For BiSbO4 (Cmmm), we need the biaxial strain in the (001) plane at which its in-plane stress comes to 1.8 GPa within 0.4 GPa. We find it with LDA runs in CP2K. Any run has to use one of -1.6, -0.8, +0.8 and +1.6 %.

The first run, at −0.8 %, gives −2.0 GPa. So far the result is too low. Given that more stretching needs more tensile stress, +0.8 % is the natural next step, and it gives 2.0 GPa. The target of 1.8 GPa is thus met within the tolerance after two runs. Between the runs, an interpolation puts exactly 1.8 GPa at about +0.720 %.